### A search through crystals of four elements for a wanted electronic permittivity

Which of 13 crystals of four elements has an electronic permittivity of 5.612, within 0.300? To answer this, the electronic permittivity was calculated one candidate at a time using LDA in Quantum ESPRESSO 7.5. All calculations were done on structures that had previously been relaxed with PBEsol. Earlier calculations provide the band gap of all the candidates, and these values are collected in the following table.

```
candidate           band gap (eV)
NaCNO (R3m)                  4.17
CsKHCl (P4mm)                2.58
AlBPN (R3m)                  0.69
ScAl2InN4 (P3m1)             1.70
Al2GaInN4 (P-42m)            1.98
Sr2ZrTiO6 (Fm-3m)            2.41
YScInN3 (P3m1)               1.09
ScAlInN3 (P3m1)              1.59
ScGaInN3 (Imm2)              1.10
ScGaInN3 (P3m1)              1.47
Cs2LiLaCl6 (Fm-3m)           4.82
LaCuSO (P4/nmm)              1.55
BaTiB2O6 (R-3)               2.56
```

The choice of candidates was guided by earlier results for crystals of four elements, which show that those with a larger band gap mostly have a lower electronic permittivity.

Starting with ScAl2InN4, the electronic permittivity comes out as 5.918.

The result is too high, which points to a larger band gap. The next candidate is therefore Al2GaInN4, with a band gap of 1.98 eV, and it gives 5.618.

As this falls within the allowed deviation from 5.612, this crystal is the one that was sought, and the search stopped here.